# Crystals that contain tin screened by effective electron mass

The aim is to find, among 12 crystals that contain tin, one with an effective electron mass of 0.488 mₑ, within 0.050 mₑ. Candidates are calculated one after another with PBEsol in GPAW 26.7.0.

The table below gives the minimum direct gap of every candidate, taken from earlier calculations.

```
candidate	minimum direct gap (eV)
SnSiO4 (C2/c)	2.6
Cs2GeSnCl6 (Pm)	3.3
SnSiO3 (R-3)	3.0
Ba3Ti2SnO9 (Pmm2)	2.7
Mg4ZrSnO8 (P2/m)	3.6
ZnSnP2 (I-42d)	0.8
Sr2ZrSnO6 (I4/m)	4.1
RbKSn2O3 (R-3m)	0.9
Zr3SnO8 (Amm2)	3.1
Ca2HfSnO6 (Fm-3m)	3.7
ZrSnPb2O6 (I4/m)	2.3
Si3Ge2SnN8 (Pm)	2.6
```

The search relies on a trend seen in earlier results for crystals that contain tin. Those with a larger minimum direct gap mostly have a larger effective electron mass. The first calculation, for Mg4ZrSnO8, gives 0.409 mₑ. That is too low, so the next candidate has a larger minimum direct gap: Ca2HfSnO6, with 3.7 eV. It gives 0.357 mₑ. The result for Ca2HfSnO6 moved away from the target, against the rule of thumb. So the minimum direct gap is not all that counts. The search goes on. Since the value is too low, Sr2ZrSnO6 is chosen next for its larger minimum direct gap, 4.1 eV. It gives 0.514 mₑ. This crystal meets the target, which ends the search after three runs.